Which of 14 crystals of space group C2 has a density of 5.597 g/cm³, within 0.100 g/cm³? To answer this, the density is calculated for one candidate at a time with r2SCAN+D3(BJ) in VASP. The mean atomic mass is already known for every candidate and is listed below.

\begin{tabular}{lr}
\hline
candidate & mean atomic mass (u) \\
\hline
Hf3Te2Se2S2 & 113 \\
As2I2F11 & 41 \\
NbI2O & 91 \\
Te2Se & 111 \\
Ta2I2F11 & 55 \\
Zr3Te2Se2S2 & 83 \\
NaSbP2Se6 & 68 \\
TiBr3Cl & 65 \\
K2Hg3Ge2S8 & 72 \\
K2Hg3Sn2S8 & 78 \\
K2Hg3Si2S8 & 66 \\
AuSbP2Se6 & 85 \\
K2Hg3Pb2S8 & 90 \\
BiSbTe2Se & 133 \\
\hline
\end{tabular}

Previous results show a trend within crystals of space group C2: a higher mean atomic mass mostly goes with a higher density. The search uses this to choose.

Calculation begins with TiBr3Cl, which gives 3.797 g/cm³. This is too low, so a crystal with a higher mean atomic mass comes next: Hf3Te2Se2S2, whose mean atomic mass is 113 u. It gives 6.970 g/cm³. According to a linear estimate from the last two results, the target corresponds to a mean atomic mass of about 92 u. The nearest remaining candidate is NbI2O, at 91 u, which yields 5.538 g/cm³. With this value inside the tolerance, the search is complete after three runs.